Hunting through films with (11-20) faces that contain chlorine for a target electron affinity

I had 12 films with (11-20) faces that contain chlorine and wanted one with an electron affinity of 3.995 eV, give or take 0.100 eV. Using PBEsol in Quantum ESPRESSO, I calculated the electron affinity for one candidate after another. The table below lists the band gap for every candidate, taken from earlier calculations.

| candidate | crystal structure | film | band gap (eV) |
|---|---|---|---|
| Cd2PCl(11-20) | P3m1 | 4.3 Å | 1.945 |
| Ca2BrCl3(11-20) | P-6m2 | 7.1 Å | 4.215 |
| RbBa2PCl2(11-20) | P-6m2 | 6.7 Å | 0.428 |
| LiAg2BrCl2(11-20) | P3m1 | 5.8 Å | 2.074 |
| Cs2BrCl(11-20) | R-3m | 5.0 Å | 4.278 |
| Na4H2BrCl(11-20) | – | 7 Å, Br at the surface | 3.314 |
| Li2BrCl(11-20) | – | 8 Å, Cl at the surface | 5.299 |
| Na4TlBrCl4(11-20) | R-3m | 8.1 Å | 3.506 |
| ZnCdNCl(11-20) | R3m | 3.5 Å | 1.678 |
| Na4H2ClF(11-20) | – | 7 Å, F at the surface | 2.909 |
| Cd2AsCl(11-20) | P3m1 | 6.6 Å | 0.991 |
| RbKCl2(11-20) | R-3m | 4.5 Å | 4.630 |

For films with (11-20) faces that contain chlorine, earlier results show a clear tendency: a larger band gap mostly comes with a smaller electron affinity. I let this guide the choice. The search opens with Cd2AsCl(11-20), whose electron affinity turns out to be 4.325 eV. The result is above the target, so I picked ZnCdNCl(11-20), whose band gap is larger at 1.678 eV. It gives 4.031 eV. That value is what I was looking for, so the search ends with this crystal.